The target is a volume per atom of 20.731 Å³ for Ge (diamond), with a tolerance of 0.100 Å³. The setting varied is share of Ge replaced by Si, and each point is calculated with PBEsol in GPAW 26.7.0. The accessible settings are limited to 0, 37.5, 62.5, 75 and 100 %.

At 37.5 %, the first calculation yields 21.814 Å³.

The value is too high, but a single point gives no direction. At 75 % the result is 20.766 Å³. That matches the target of 20.731 Å³ within the tolerance, and the search stops here.